### Finding the pressure that gives Na3InF6 (Fm-3m) the right volume per atom

Calculations with PBEsol in Quantum ESPRESSO are used to track down the pressure at which the volume per atom of Na3InF6 (Fm-3m) comes to 12.6 Å³, allowing a margin of 0.2 Å³. Because runs can only be performed at 0, 5, 10 and 20 GPa, the question comes down to choosing among these settings.

A first calculation at 0 GPa yields 15.1 Å³. So far the result is too high. Physics offers a guide here: pressure lowers the volume per atom. Following that hint, the next run uses 10 GPa and yields 13.0 Å³. Heading the right way but not yet far enough, the search pushes on to 20 GPa, where the result is 11.9 Å³. No available setting delivers the target of 12.6 Å³ within the tolerance. It lies between the results of the neighbouring settings 10 GPa and 20 GPa, of which 10 GPa is closer at 13.0 Å³. Drawing a straight line between those two results suggests the target would be met at around 13.6 GPa.

The table below lists every run described above, in the order in which it was carried out.

| pressure (GPa) | volume per atom (Å³) |
|---|---|
| 0 | 15.1 |
| 10 | 13.0 |
| 20 | 11.9 |